At what thickness of a film with (100) faces does Al2O3 (C2/m) reach an ionisation energy of 6.856 eV, to within 0.010 eV? Calculations with PBEsol in VASP can settle this. Only the following settings are available for the runs: 5.7, 11.5, 17.2 and 22.9 Å.

At 11.5 Å the result is 6.958 eV. Too high, but a single run doesn't show the trend. A second run at 5.7 Å gives 7.023 eV.

Wrong direction. Trying the other side, at 22.9 Å, gives 6.807 eV. The target now lies between the results at 11.5 Å and 22.9 Å, so the next run is at 17.2 Å, in between. It gives 6.856 eV. This is within tolerance. The answer is 17.2 Å, giving 6.856 eV, found after four runs.